## Searching crystals of two elements for a target Fermi velocity

We calculate the Fermi velocity of 12 crystals of two elements one by one with WC+SOC in FLEUR until one reaches 6.25 ×10⁵ m/s within 0.30 ×10⁵ m/s. The calculations start from crystal structures relaxed with PBEsol. We start from the known mean atomic mass of the candidates, listed below.

```
candidate             mean atomic mass (u)
In2Au (antifluorite)                 142.2
CuRh (P-3m1)                          83.2
LaHg (CsCl type)                     169.8
PdTe2 (CdI2 type)                    120.5
InAg (WC type)                       111.3
CoAs (NiAs type)                      66.9
PdSi (Pmmn)                           67.3
PtRh (P-3m1)                         149.0
YHg (CsCl type)                      144.7
LuHg (CsCl type)                     187.8
WN (WC type)                          98.9
LiPd (WC type)                        56.7
```

The choice follows a trend from earlier results for crystals of two elements: where the mean atomic mass is higher, the Fermi velocity is mostly lower.

For the first candidate, LaHg, the calculation yields 3.34 ×10⁵ m/s. The value falls short of the target, so we move to PdTe2, whose mean atomic mass of 120.5 u is lower. It gives 6.35 ×10⁵ m/s. With this value within the tolerance, the search has found its crystal after two runs.